### Screening crystals that contain nitrogen for a target transverse speed of sound

There are 10 crystals that contain nitrogen. We need one with a transverse speed of sound of 2.141 km/s within 0.070 km/s. Each candidate is run separately with SevenNet-l3i5 in SevenNet 0.13.0. The mean atomic mass of each candidate is already known:

```
candidate  structure  mean atomic mass (u)
YSc4GaN6        P2/m                 35.21
SiGeSnN4      P2_1/m                 39.35
In3AsN2         P3m1                 74.57
TaVN2           Imm2                 64.98
Sc2GaN3        P-3m1                 33.61
B2SbN3        Cmc2_1                 30.90
YSc2In2N5       Imm2                 47.85
ZrHf4CN4         R3m                 87.32
Hf4W2C3N3         Pm                 96.64
Ti3MoN2         Imm2                 44.59
```

For crystals that contain nitrogen, earlier results show a trend: those with a higher mean atomic mass mostly have a lower transverse speed of sound. The search uses this.

Run 1 is YSc4GaN6. The transverse speed of sound comes out at 4.797 km/s. Too high. Next is a crystal with a higher mean atomic mass: Hf4W2C3N3, at 96.64 u. It gives 2.164 km/s. This crystal fits the target 2.141 km/s. The search ends here, after two runs.